Lattice parameter c of AlBAsN (P-6m2) against share of As replaced by P, aiming for a target value

The question is at what share of As replaced by P the lattice parameter c of AlBAsN (P-6m2) reaches 6.5615 Å, to within 0.0007 Å. It is answered by calculations with LDA in VASP 6.6.1. Worth bearing in mind that runs are limited to 0, 25, 50, 75 and 100 %.

The first run, at 25 %, gives 6.5686 Å.

As the value is too high and a single run gives no direction, the next run is at 75 %. It comes out at 6.5611 Å.

Inside the tolerance, so no further runs are needed. Two runs in all.